Which share of P replaced by As gives InBPN (P3m1) a density of 5.14 g/cm³, to within 0.04 g/cm³? PBEsol runs in VASP settle this. Only the settings 0, 25, 50, 75 and 100 % are available for runs.

A first run at 50 % yields 5.62 g/cm³.

The result exceeds the target. A second run, at 75 %, shows the direction and gives 5.82 g/cm³.

That step went the wrong way. At 25 %, on the other side, the result is 5.40 g/cm³.

The step helped but did not reach the target. A run further on, at 0 %, yields 5.17 g/cm³.

This matches the target of 5.14 g/cm³ within the tolerance, so the search ends after four runs.